## A screen of crystals that contain iridium for a chosen transverse speed of sound

The aim was to identify which of 10 crystals that contain iridium had a transverse speed of sound of 3.1 km/s within 0.1 km/s. Candidates were calculated one after the other with PBEsol in the unnamed code. For each candidate, the volume per atom had been obtained in earlier calculations. These values are shown below.

```
candidate   structure  volume per atom (Å³)
HfMnIrGe        F-43m                14.396
NiIrSn4        P4/mmm                20.511
AlCoNiIr         Pmmm                11.986
TaIr2Mo5        P-4m2                15.350
V2Ir3Ru3         R-3m                13.448
NbIr2Mo5        P-4m2                15.326
IrW3O8           Immm                11.006
Ir3Si      Cu3Au type                13.626
In2Ir          P4/mmm                19.985
Ir4SiGe3           R3                14.086
```

Earlier results for crystals that contain iridium showed that those with a larger volume per atom mostly had a lower transverse speed of sound. This trend guided the choice of candidates.

The search started with NiIrSn4 and obtained 2.0 km/s.

The result fell short of the target, so a candidate with a smaller volume per atom was calculated next. For Ir4SiGe3, with 14.086 Å³, the result was 2.1 km/s.

To raise the result, we selected IrW3O8, whose volume per atom of 11.006 Å³ was smaller, and obtained 3.1 km/s.

The result met the target of 3.1 km/s within the tolerance, and this crystal was taken as the one sought.